A search among sulfur-doped crystals for a chosen change in volume per atom

Among 11 sulfur-doped crystals, I looked for one with a change in volume per atom of -1.0 %, within 0.2 %, calculating the change in volume per atom with MACE-MPA-0+D3(BJ) in MACE for one candidate at a time.

The table below lists the distance to the site's neighbours of each candidate, as known from earlier calculations.

<table>
<tr><th>candidate</th><th>crystal structure</th><th>defect</th><th>mean distance to neighbours (Å)</th></tr>
<tr><td>SnSe2</td><td>CdI2 type</td><td>S-doped, cell of 27 atoms</td><td>2.6039</td></tr>
<tr><td>GaAlAs2</td><td>R3m</td><td>S-doped, cell of 28 atoms</td><td>2.4538</td></tr>
<tr><td>Al2Se2BrCl</td><td>Pmm2</td><td>S-doped, −1.2% biaxial strain in the (001) plane, cell of 24 atoms</td><td>2.2376</td></tr>
<tr><td>As2Se3</td><td>C2/m</td><td>S-doped, cell of 30 atoms</td><td>2.5227</td></tr>
<tr><td>AlSe</td><td>P-6m2</td><td>S-doped, cell of 32 atoms</td><td>2.3311</td></tr>
<tr><td>HfSnSe4</td><td>P-3m1</td><td>S-doped, cell of 24 atoms</td><td>2.5429</td></tr>
<tr><td>Sr3P4</td><td>Fdd2</td><td>S-doped, cell of 28 atoms</td><td>2.5330</td></tr>
<tr><td>CdI2</td><td>P6_3mc</td><td>S-doped, cell of 24 atoms</td><td>2.5688</td></tr>
<tr><td>Sc2InN3</td><td>P-3m1</td><td>S-doped, cell of 24 atoms</td><td>2.4517</td></tr>
<tr><td>LiCl</td><td>rock salt</td><td>S-doped, cell of 54 atoms</td><td>2.3742</td></tr>
<tr><td>Ga2InAsP2</td><td>I-4m2</td><td>S-doped, cell of 30 atoms</td><td>2.4690</td></tr>
</table>

The search was guided by a trend seen in earlier results for sulfur-doped crystals, namely that a larger distance to the site's neighbours mostly comes with a smaller change in volume per atom. Starting with S-doped As2Se3, I obtained a change in volume per atom of -0.5 %. To bring the value down, the next crystal needed a larger distance to the site's neighbours. I took S-doped HfSnSe4, with 2.5429 Å, and the result was -1.0 %. The search can stop here, as this crystal matches the target value, -1.0 %.